**Hf3Ti3Al2Ni (Amm2): finding the share of Hf replaced by Zr that gives the wanted volume per atom**

Question: at which share of Hf replaced by Zr does the volume per atom of Hf3Ti3Al2Ni (Amm2) reach 18.28 Å³, within 0.02 Å³? Calculations with SevenNet-0 in SevenNet are used to find out. The available settings are 0, 33.3, 66.7 and 100 %, and no others can be run.

Run 1, at 33.3 %, yields 18.15 Å³. The value is below the target. To learn the direction, 66.7 % is tried next and gives 18.28 Å³. Target reached, and the search ends after two runs.